Target: a transverse strain of 0.26 % for W3Te4Se2 (P3m1), with a tolerance of 0.03 %. We vary the strain along [1-100] under uniaxial stress and calculate each case with r2SCAN+rVV10 in VASP. Any run has to use one of -1.6, -0.8, +0.8 and +1.6 %. Settings in between are not available.

At -0.8 % the result is 0.14 %.

The current value is too low, and a crystal that is stretched in one direction usually shrinks across it. So the next run uses -1.6 %. The result is 0.27 %.

That is inside the tolerance. No further runs are needed.